To establish the pressure that gives ZrSi2GeO8 (P3) a volume per atom of 17.1 Å³, within 0.2 Å³, a series of MACE-MPA-0 calculations is run in MACE. Calculations are available only at 0, 2, 4 and 8 GPa.

The search begins at 0 GPa, where the result is 19.0 Å³. The value obtained so far is too high. Since pressure lowers the volume per atom, the next setting is 4 GPa, which gives 17.0 Å³. This satisfies the tolerance. The search therefore ends, having required two runs in total. If interpolated between the runs, a value of exactly 17.1 Å³ is obtained at approximately 3.80 GPa.